The thickness of a film with (11-20) faces at which Si3C (R3m) reaches a target surface energy

The aim is to find the thickness of a film with (11-20) faces that gives Si3C (R3m) a surface energy of 1.03 J/m², to within 0.01 J/m². We run calculations with r2SCAN in the unnamed code to find it. The runs are limited to 4.9, 6.6, 8.2 and 9.9 Å.

The first run is at 9.9 Å. It gives 0.94 J/m². The search started at one end of the range, and the result was too low. That leaves only the settings on one side. I chose 8.2 Å for the next run. The result was 1.03 J/m². This result is within the tolerance. The search took two runs in total.